## Matching a wanted shear modulus within a set of crystals of three elements

Among 14 crystals of three elements, we look for one with a shear modulus of 24 GPa, to within 3 GPa. Calculations use SevenNet-0 in SevenNet, one candidate per run.

We start from the volume per atom of each candidate, known from earlier calculations:

```
candidate                  volume per atom (Å³)
Zn5PbTe6 (P3m1)                          31.873
Hf6TiC7 (R-3m)                           12.252
Cu3AgPt (R3m)                            14.180
SrGeO3 (cubic perovskite)                11.494
CoSiGe (P4/mmm)                          13.897
MnFe2Pt (P3m1)                           12.850
CaSnO3 (cubic perovskite)                13.447
Mo2AsP (Pmn2_1)                          15.867
Zn2SeS (R-3m)                            18.009
Sc8P3I3 (C2/m)                           24.179
TiVGe4 (F222)                            15.465
Ga5AsP4 (I-4m2)                          21.336
Y4P3S (Pm-3m)                            22.470
Mn3Al3Co2 (P-6m2)                        13.449
```

The choice is guided by earlier results for crystals of three elements, where a larger volume per atom mostly went along with a lower shear modulus.

1. For TiVGe4, the first crystal calculated, the shear modulus is 48 GPa.
2. That result is too high, so a crystal with a larger volume per atom comes next: Zn2SeS, whose volume per atom is 18.009 Å³. It gives 29 GPa.
3. The last value is too high. A larger volume per atom points to Ga5AsP4, at 21.336 Å³, which gives 29 GPa.
4. The value is above the target. A larger volume per atom is therefore sought, and Y4P3S (22.470 Å³) is calculated next, giving 45 GPa.
5. With Y4P3S, the value moved the wrong way despite the guide, which shows that the volume per atom does not decide everything. We carry on. Since the value is above the target, Sc8P3I3 is chosen next for its larger volume per atom of 24.179 Å³. It yields 23 GPa.

The value is within the tolerance, so the search ends with this crystal after five runs.